**Searching crystals that contain zinc for a target effective hole mass**

Which of 10 crystals that contain zinc has an effective hole mass of 0.24 mₑ, within 0.04 mₑ? You calculate the effective hole mass for one candidate at a time with PBEsol in GPAW 26.7.0. We start from known values. The next table gives the minimum direct gap of each candidate from earlier work.

```
candidate         minimum direct gap (eV)
ZnPbSe2 (P-4m2)                     1.089
LiZnPSe4 (I-4)                      1.995
ZnCd7Te8 (P3m1)                     0.652
ZnCdC2O6 (R-3)                      4.087
Zn2Sn2AsP3 (C2)                     0.563
MgZnGe2O4 (P3m1)                    1.006
Zn3CdSe3S (R3m)                     1.104
Zn6Te5Se (Cm)                       1.103
MgZn2Se3 (Imm2)                     1.617
Zn2BeSeS2 (P3m1)                    1.946
```

Among crystals that contain zinc, those with a larger minimum direct gap mostly have a larger effective hole mass in earlier results, and this guides our choice.

You start with Zn2BeSeS2, which gives 0.35 mₑ. Since the value exceeds the target, MgZn2Se3 comes next, with a smaller minimum direct gap of 1.617 eV. It gives 0.30 mₑ. A straight line through the two latest results reaches the target at a minimum direct gap of about 1.222 eV. The best match left is Zn3CdSe3S (1.104 eV), and it yields 0.25 mₑ. That matches the target of 0.24 mₑ, and the search ends after three runs.